This search targets an ionisation energy of 5.222 eV (within 0.010 eV) for BeTe (zinc blende), varying the thickness of a film with (110) faces. All runs use revPBE in SIESTA. Runs can be performed at 5.9, 9.9, 13.9 and 17.8 Å, but not at any intermediate setting.

Our first run is at 17.8 Å and gives 5.204 eV. A value that is too low at an end setting leaves only one direction open. Moving that way, we try 9.9 Å next and find 5.286 eV. We narrow the range between 9.9 Å and 17.8 Å with a run at 13.9 Å, which gives 5.228 eV. This is within the tolerance, so the search ends here after three runs.